At which share of Hf replaced by Zr the Debye temperature of HfN (rock salt) reaches 538 K, within 8 K, is determined below by a series of PBEsol calculations in VASP 6.6.1. The available runs are restricted to the settings 0, 25, 50, 75 and 100 %.

The initial run is made at 100 % and gives 673 K. Because the initial run was made at the extreme setting and its value was too high, the search could continue in one direction only. At 75 % the value is 617 K. From the last two runs, a linear estimate puts the target at approximately 40 %. The next run is therefore at 50 %, the nearest setting available, and gives 573 K. Drawing a straight line through the two most recent results gives about 30 % for the target. The run at 25 %, the nearest available setting, gives 539 K. With this result the target of 538 K is met within the tolerance, and the search ends.